AlAgHg2S4 (I-42m): matching a target electron affinity by varying the thickness of a film with (100) faces

We searched for the thickness of a film with (100) faces that gave AlAgHg2S4 (I-42m) an electron affinity of 4.93 eV, within 0.05 eV. The calculations used HISS in the unnamed plane-wave code. A prior relaxation with HSE06 supplied the crystal structures. Runs were possible only at 5.8, 8.6, 11.5 and 14.4 Å.

We started at 5.8 Å. The result was 3.86 eV. The first run had used the setting at one end of the range. Its result was too low. Only settings on one side were left. The next was 11.5 Å. It gave 4.74 eV. That moved toward the target, but too little. We went further, to 14.4 Å. It gave 4.93 eV. That met the tolerance. The search was over after three runs.